Among 13 crystals of space group Imm2, we look for one whose formation energy comes to −2.6378 eV/atom, with a tolerance of 0.1000 eV/atom. We compute the formation energy candidate by candidate, using LDA in VASP.

The table below lists the volume per atom for each candidate, taken from earlier calculations.

| candidate | volume per atom (Å³) |
|---|---|
| SrCaZr2O6 | 13.021 |
| B3SbAs2 | 14.710 |
| Si2Ge2SnC | 18.599 |
| SrCaCuO3 | 12.832 |
| Hg4PbSe5 | 29.838 |
| MgAl2Ga2CdO8 | 10.252 |
| TiV2RuO8 | 9.762 |
| Zn4PbSe5 | 24.095 |
| YScAlN3 | 11.201 |
| Cd4PbSe5 | 29.116 |
| ZrHf2CN2 | 11.600 |
| LuScAlN3 | 10.770 |
| SiGe | 21.101 |

Among crystals of space group Imm2, a larger volume per atom mostly goes with a higher formation energy, according to earlier results. This guides which candidate I pick next. For the first candidate, Si2Ge2SnC, we obtain 0.1795 eV/atom. With the result above the target, we turn to a smaller volume per atom. The candidate TiV2RuO8 has a volume per atom of 9.762 Å³ and gives −2.6135 eV/atom. That is close enough to −2.6378 eV/atom, and the search ends with this crystal.